Calculations with GFN1-xTB in tblite 0.8.0 were used to find the biaxial strain in the (001) plane at which the strain normal to the plane of Si3Ge5Sn2 (Imm2) came to -2.1 %, to within 0.2 %. Runs were available for -2, -1, +1 and +2 %, and only for these.

A first run was made at -1 %. It gave 1.1 %.

The value so far was too high. Because a crystal that is stretched in a plane usually gets thinner across it, the next run used +1 %, which gave -1.1 %.

Taking a straight line through the previous two runs, the target lay at about +1.9 %. +2 % was the nearest setting available and gave -2.2 %.

This was within the tolerance, and the search ended after three runs.